The aim here is to find the strain along [100] under uniaxial stress at which the mean nearest-neighbour distance of Na2TaNbO6 (P4/mmm) equals 2.0920 Å to within 0.0020 Å. The calculations use PBEsol as implemented in VASP. Calculations are available only at -4.5, -3, -1.5 and 0 %.

The search starts at 0 %, where the result is 2.1325 Å.

It is known that stretching a crystal usually moves its atoms apart. Given a result that is too high, the search continued with -1.5 %, which gave 2.1193 Å.

From a linear estimate through the last two points, the target lies at about -4.6 %. The next run therefore uses -4.5 % and gives 2.0924 Å.

This satisfies the tolerance around the target 2.0920 Å, and the search concludes after three runs.

The following table summarises every run discussed above, listed in the order of execution.

```
strain (%)	mean nearest-neighbour distance (Å)
0	2.1325
-1.5	2.1193
-4.5	2.0924
```